### Crystals that contain iron: screening by mean nearest-neighbour distance

Which of 11 crystals that contain iron has a mean nearest-neighbour distance of 2.4892 Å, within 0.0200 Å? The mean nearest-neighbour distance is calculated with PBE in Quantum ESPRESSO 7.5, one candidate at a time. Each candidate with its known mean atomic mass:

| candidate | mean atomic mass (u) |
|---|---|
| MnFe3CoNi3 (P-4m2) | 57.2 |
| TiFeO3 (R3c) | 30.3 |
| FeO (rock salt) | 35.9 |
| Fe2Co3Ni3 (R-3m) | 58.1 |
| FeNi2Si (Heusler) | 50.3 |
| Sr2FeNiO6 (P4/mmm) | 38.6 |
| NbFeO4 (I-4m2) | 35.5 |
| FeCo3 (P4/mmm) | 58.2 |
| MnFeCo3Pd3 (P4mm) | 75.9 |
| FeHSe2 (Pnnm) | 53.7 |
| TiFeNiPt (Pmmm) | 89.4 |

Earlier results for crystals that contain iron show that those with a higher mean atomic mass mostly have a larger mean nearest-neighbour distance. This trend guides the choice of candidates, and it applies only to crystals that contain iron.

A first calculation for FeNi2Si yields 2.4506 Å. The next candidate, FeHSe2, has a higher mean atomic mass of 53.7 u and gives 1.8874 Å. FeHSe2 goes against the expected trend and lands further from the target. The mean atomic mass alone does not decide, and the search goes on. The next candidate, TiFeNiPt, has a higher mean atomic mass of 89.4 u and gives 2.6334 Å. Drawing a straight line through the last two results gives a mean atomic mass near 82.5 u. MnFeCo3Pd3, with 75.9 u, is the closest left and gives 2.5259 Å. Too high: the search moves to a lower mean atomic mass, choosing FeCo3 (58.2 u). The result is 2.4809 Å. The value lies within the tolerance, so this crystal is the answer to the search.